**Matching a required Debye temperature across crystals of three elements**

The aim was to find, among 12 crystals of three elements, a crystal whose Debye temperature equals 541.8 K to within 10.0 K. Each candidate was calculated in turn using PET-OMat-S+D3(BJ) in UPET 0.3.1.

The mean atomic mass of every candidate is known in advance and is given in the following table.

| candidate | structure | mean atomic mass (u) |
|---|---|---|
| Ga2In3P5 | C2 | 63.88 |
| GaAl3As4 | P-43m | 56.29 |
| In5As4P | Cm | 90.48 |
| Ga3InS6 | P1 | 51.63 |
| InAlN2 | P-4m2 | 42.45 |
| NbRuAs | half-Heusler | 89.63 |
| La2Se2S | P-6m2 | 93.56 |
| CaMg2Se3 | P-3m1 | 54.27 |
| Si5GeN8 | I-4 | 23.22 |
| In5As3P2 | C2 | 86.08 |
| SiGeSn2 | R3m | 84.53 |
| Ga3InP4 | P-4m2 | 55.99 |

In previous work on crystals of three elements, crystals with a higher mean atomic mass were found for the most part to have a lower Debye temperature. This observation informed the order in which candidates were examined.

The search started with NbRuAs, yielding 353.7 K. With the result below the target, the search moved to Ga2In3P5, whose mean atomic mass is lower at 63.88 u, and obtained 331.7 K. The calculation for Ga2In3P5 moved the result in the wrong direction, showing that other factors besides the mean atomic mass play a part. The search went on. Since the value was too low, InAlN2 was calculated next, its mean atomic mass of 42.45 u being lower. The result was 539.4 K. As the value lies within the tolerance, this is the crystal sought, found after three runs.